### Determination of the pressure giving a set band gap for BaCaTi2O6 (P4/mmm)

The pressure is sought at which the band gap of BaCaTi2O6 (P4/mmm) comes to 1.79 eV, within 0.01 eV. The band gap is calculated with PBEsol in SIESTA 5.4.2. The crystal structures were relaxed beforehand with r2SCAN. Given: calculations can be carried out at 0, 4, 8 and 12 GPa and at no intermediate or further setting.

The first run is at 0 GPa and gives 1.76 eV. The starting setting was at one end of the range, and it fell short. Hence only settings on the opposite side are left, and 8 GPa is tried next, giving 1.82 eV. A straight line through the last two runs reaches the target at about 4.0 GPa. The nearest available setting is 4 GPa, which gives 1.79 eV. This is close enough to the target, and the search ends here after three runs.

Summary of runs in the sequence carried out:

| pressure (GPa) | band gap (eV) |
|---|---|
| 0 | 1.76 |
| 8 | 1.82 |
| 4 | 1.79 |